For ZrTi3Si2Ge2 (Pm), the question is which pressure yields a lattice parameter a of 5.0312 Å within 0.0070 Å. Calculations with r2SCAN, carried out in VASP 6.6.1, provide the answer. It should be kept in mind that the calculations were restricted to 0, 4, 8, 12 and 16 GPa.

We begin at 0 GPa, where the calculation yields 5.1439 Å. The current value is too high, and the physics offers a clear guide here: pressure usually shortens the lattice parameters. Following this, the search turns to 4 GPa, where the value is 5.1015 Å. A straight line through the last two runs reaches the target at about 10.6 GPa. The nearest available setting is 12 GPa, which gives 5.0288 Å. The value falls within the tolerance, and the search stops here, having used three runs.